### Finding the biaxial strain in the (0001) plane that gives Nb4BPTe2 (P-3m1) a chosen volume per atom

The aim here is to find the biaxial strain in the (0001) plane that gives Nb4BPTe2 (P-3m1) a volume per atom of 18.62 Å³, within 0.03 Å³. All runs use PET-OMat-S, in UPET. The available runs are limited to -1.5, -0.75, 0, +0.75 and +1.5 %.

A first run is made at +0.75 %. The result is 18.48 Å³. So far the value is too low. It is known that stretching a crystal usually gives it more volume. The search therefore moves to +1.5 %, which gives 18.64 Å³. That is within the tolerance, so no further run is needed. Interpolation between the runs puts the exact value of 18.62 Å³ at about +1.406 %.